The aim is the biaxial strain in the (111) plane at which C (diamond) has a volume per atom of 5.569 Å³ (tolerance 0.020 Å³). Runs were done with PBE+D4 in CP2K. Only -1.5, -0.75, 0, +0.75 and +1.5 % can be run, and nothing in between.

Starting at -1.5 % gives 5.492 Å³.

The last value is too low, and stretching a crystal usually gives it more volume. The next setting is therefore -0.75 %, with a result of 5.572 Å³. That is within the tolerance of the target, so the search stops here after two runs.